# Picking a crystal by its mean nearest-neighbour distance from crystals that contain bromine

We look for a mean nearest-neighbour distance of 2.97 Å, within 0.04 Å, among 11 crystals that contain bromine, calculating one candidate at a time with PET-MAD-S 1.6 in UPET 0.3.1.

Each candidate's mean atomic mass is already available:

```
candidate           mean atomic mass (u)
K2PdBr4 (P4/mmm)                    72.0
CdSbS2Br (C2/m)                     75.6
LiScBr2N2 (P2_1/c)                  40.0
GaAgBrN (R3m)                       67.9
NaAgIBr (R3m)                       84.4
CsPbIBr2 (Pmmm)                    125.4
SrCaBr4 (R-3m)                      74.6
CsGeIBr2 (Amm2)                     98.4
Na3BrO (Pm-3m)                      33.0
PbBrCl (Cmmm)                      107.5
ZnH8Br2N4 (C2/m)                    19.3
```

Earlier results for crystals that contain bromine show that those with a higher mean atomic mass mostly have a larger mean nearest-neighbour distance. We use this to guide the choice.

1. We start with CsPbIBr2. Its mean nearest-neighbour distance comes out as 3.24 Å.
2. To come down, we choose PbBrCl, whose mean atomic mass is lower, at 107.5 u. Its result is 2.94 Å.

That is close enough to the target of 2.97 Å, so this crystal is the answer.